Among 11 crystals that contain strontium, we look for one with a density of states near the Fermi level of 0.35 states/eV per atom ± 0.02 states/eV per atom. Candidates are calculated one by one with PW91 in FLEUR MaX-R8.1. Before these calculations, the structures were relaxed with PBEsol. The mean atomic mass of each candidate is already known:

| candidate | structure | mean atomic mass (u) |
|---|---|---|
| SrCuO2 | Cmcm | 45.8 |
| SrCuP | P6_3/mmc | 60.7 |
| SrRuO3 | cubic perovskite | 47.3 |
| SrSi2 | I4_1/amd | 47.9 |
| Sr2TiNbO6 | I4/m | 41.2 |
| SrPt5 | P6/mmm | 177.2 |
| SrPd2Ge2 | I4/mmm | 89.1 |
| SrNi2Ge2 | I4/mmm | 70.1 |
| SrCu2Ge2 | I4/mmm | 72.0 |
| SrZn5 | P6/mmm | 69.1 |
| Sr2ScReO6 | Fm-3m | 50.2 |

In earlier results on crystals that contain strontium, the density of states near the Fermi level was mostly higher for those with a higher mean atomic mass. This trend guides the choice. We begin with Sr2TiNbO6. Its density of states near the Fermi level comes out as 0.21 states/eV per atom. Since the value falls short of the target, we pick SrCu2Ge2, with a higher mean atomic mass of 72.0 u. Its result is 0.31 states/eV per atom. By a linear estimate, the target corresponds to a mean atomic mass of about 84.3 u. The next candidate is SrPd2Ge2, nearest at 89.1 u, which gives 0.56 states/eV per atom. No untried candidate has a mean atomic mass between 72.0 u and 89.1 u, which is where the results and the search rule place the wanted crystal. The search therefore stops here. Of all results, the one for SrCu2Ge2 came closest, with 0.31 states/eV per atom.